## Screening crystals of three elements by maximum zone-centre phonon frequency without LO shift: a guide for beginners

Our question is which of 11 crystals of three elements has a maximum zone-centre phonon frequency without LO shift of 629.67 cm⁻¹, allowing a tolerance of 20.00 cm⁻¹. We calculate the maximum zone-centre phonon frequency without LO shift with MACE-MPA-0 in MACE, one candidate after another. For each candidate we also know the mean nearest-neighbour distance from previous calculations. These values are collected in the following table.

| candidate | structure | mean nearest-neighbour distance (Å) |
|---|---|---|
| Sc4C3N | Pm-3m | 2.33 |
| Co2NiCu3 | P-3m1 | 2.50 |
| CeTeO | half-Heusler | 2.95 |
| Nb6InPb | Pm-3 | 2.74 |
| Al2InSb3 | Imm2 | 2.71 |
| LaIn2Sn | P4/mmm | 3.34 |
| Cu6PbO5 | I4mm | 2.02 |
| TiAl4Mo | Amm2 | 2.67 |
| BaTeO4 | F-43m | 2.09 |
| MgHfO3 | R-3 | 2.05 |
| Si3Sn4Pb9 | P3m1 | 2.82 |

We can let earlier results guide the search. Among crystals of three elements, those with a larger mean nearest-neighbour distance have mostly shown a lower maximum zone-centre phonon frequency without LO shift.

Our first choice is Al2InSb3. Its maximum zone-centre phonon frequency without LO shift turns out to be 285.93 cm⁻¹.

The result is too low. Following our rule, we turn to MgHfO3, which has a smaller mean nearest-neighbour distance of 2.05 Å, and obtain 633.21 cm⁻¹.

So this is the crystal we were looking for, with a result close enough to 629.67 cm⁻¹. The search took two runs.